Among 14 crystals of space group R3m, a crystal is sought whose effective hole mass is 0.26 mₑ ± 0.02 mₑ. Candidates are calculated one by one with PBEsol in ABINIT. Known band gap of the candidates (earlier calculations):

| candidate | band gap (eV) |
|---|---|
| ScAl2GaN4 | 1.32 |
| Zn5SeS4 | 1.54 |
| MgZn4Se5 | 1.35 |
| TiSnPb2O6 | 2.64 |
| ZnCdTe2 | 0.71 |
| InBSbP | 0.39 |
| BeCdSeS | 1.06 |
| ZrTiPb2O6 | 2.60 |
| CdZnS2 | 1.25 |
| Al2Ga3As2P3 | 1.13 |
| GaInP2 | 0.64 |
| Al4AsP3 | 1.19 |
| MgZnSe2 | 1.56 |
| ScAl2InN4 | 1.54 |

In earlier results for crystals of space group R3m, the effective hole mass mostly rises with the band gap: a larger band gap goes with a larger effective hole mass. The candidates are chosen accordingly. ZrTiPb2O6 is calculated first. Its effective hole mass is 0.60 mₑ. Since the value lies above the target, MgZnSe2 is chosen for its smaller band gap of 1.56 eV. It yields 0.30 mₑ. A linear estimate gives about 1.42 eV for the band gap required. Among the candidates not yet calculated, MgZn4Se5 is closest at 1.35 eV. Its result is 0.27 mₑ. The tolerance is met, and this crystal is the one looked for. The search took three runs.